## Locating a crystal of a given effective hole mass among crystals of three elements

We ask which of 9 crystals of three elements has an effective hole mass of 0.83 mₑ, within 0.05 mₑ, and calculate the effective hole mass one candidate at a time with LDA in VASP. From earlier calculations, the band gap of each candidate is known:

| candidate | structure | band gap (eV) |
|---|---|---|
| Cs2ICl | R-3m | 3.8 |
| ZnCd5Te6 | P3m1 | 0.6 |
| InBN2 | R3m | 0.9 |
| Ga5As4P | I-4 | 0.8 |
| Al4GaAs5 | Imm2 | 1.3 |
| YScN2 | P3m1 | 1.1 |
| Ga4AsP3 | Amm2 | 1.2 |
| TaGaO4 | P1 | 4.0 |
| TiGe3C4 | P3m1 | 1.0 |

Earlier results for crystals of three elements show that those with a larger band gap mostly have a larger effective hole mass. This guides the choice of candidates.

For TaGaO4, the first candidate, we obtain an effective hole mass of 1.92 mₑ.

Too high. The next candidate, Ga4AsP3, has a smaller band gap (1.2 eV) and yields 0.18 mₑ.

The value falls short, so we move to Cs2ICl, with a larger band gap of 3.8 eV. It returns 1.46 mₑ.

Since the value lies above the target, we choose a smaller band gap and calculate Al4GaAs5 (1.3 eV), which gives 0.21 mₑ.

After four runs, the search ends without a match. The results so far and the search rule place the band gap of the wanted crystal between 1.3 eV and 3.8 eV, yet none of the untried candidates falls in that range. The closest result belongs to Al4GaAs5, at 0.21 mₑ.